Finding a target density among crystals that contain oxygen

Among 8 crystals that contain oxygen, which one has a density of 7.4 g/cm³, within 0.1 g/cm³? I find out with MACE-MPA-0 calculations in MACE, one crystal at a time.

For each candidate I already have the mean atomic mass, shown in the table below.

```
candidate  structure  mean atomic mass (u)
LuPb2AsO6     P4/mmm                 76.03
KLuTi2O6        Amm2                 40.58
CeRuPO        P4/nmm                 72.04
ScPb2AsO6      Fm-3m                 63.03
La2ScAlO6      Fm-3m                 44.58
CdTiO3        Pmc2_1                 41.65
Zn4TeO3        P-43m                 54.64
Hf2NO           R-3m                 96.75
```

For crystals that contain oxygen, a higher mean atomic mass has mostly gone with a higher density in earlier results, and this guides my choice.

1. For Zn4TeO3, the first candidate, I get a density of 5.9 g/cm³.
2. The result is below the target. I therefore choose CeRuPO, with a higher mean atomic mass of 72.04 u, and get 7.4 g/cm³.

It matches the target of 7.4 g/cm³ within the tolerance, so this is the crystal I was looking for.